## Screening crystals that contain nickel for a given maximum atomic spin moment

The task is to pick out, from 10 crystals that contain nickel, a crystal whose maximum atomic spin moment is 3.508 μB within 0.100 μB. Candidates are run one after another with PBE in VASP. From previous calculations, the density of states near the Fermi level of each candidate is as follows.

| candidate | structure | DOS within 0.2 eV of the Fermi level (states/eV per atom) |
|---|---|---|
| Ni3Pt5 | Cmm2 | 1.6 |
| Ni2PdPt | I4/mmm | 1.5 |
| Co2NiPt | P4/mmm | 1.0 |
| CrFe2Ni | P4mm | 0.9 |
| CoNiCu2 | P2/m | 1.0 |
| CoNi2Cu | P-6m2 | 1.2 |
| MnNi2Ge2 | Cmcm | 0.4 |
| MnCoNi6 | C2/m | 1.3 |
| ZnCdFeNi | Pmm2 | 0.6 |
| Ni3Ag | Fm-3m | 1.5 |

For crystals that contain nickel, a higher density of states near the Fermi level has mostly gone with a smaller maximum atomic spin moment in earlier results. This guides the choice here.

Started with MnCoNi6. Its maximum atomic spin moment comes out at 3.269 μB. Since the last result is too low, tried CoNi2Cu (a lower density of states near the Fermi level, 1.2 states/eV per atom) and got 1.740 μB. The result for CoNi2Cu moved away from the target, against the rule of thumb, so density of states near the Fermi level is not all that counts. Carrying on. Going to a lower density of states near the Fermi level because the value is too low: ZnCdFeNi, density of states near the Fermi level 0.6 states/eV per atom, result 2.665 μB. Result below target. Next candidate MnNi2Ge2, whose density of states near the Fermi level of 0.4 states/eV per atom is lower. It gives 3.483 μB. Match found: this is the crystal that was looked for. Search closed.